## Setting the lattice parameter a of Re (hcp) by variation of share of Re replaced by Os

This entry records a search for the share of Re replaced by Os at which Re (hcp) has a lattice parameter a of 2.735 Å, to within 0.001 Å. All runs use PBEsol in VASP. No settings other than 0, 12.5, 50, 87.5 and 100 % could be computed in this series.

The first run, at 50 %, gave 2.746 Å. As the value is too high and the direction is not yet known, a second point was calculated at 0 %. The result was 2.751 Å. Since the previous step led away from the target, 87.5 % was tried on the other side. The result was 2.735 Å. The target is thus met within the tolerance, and the search concludes.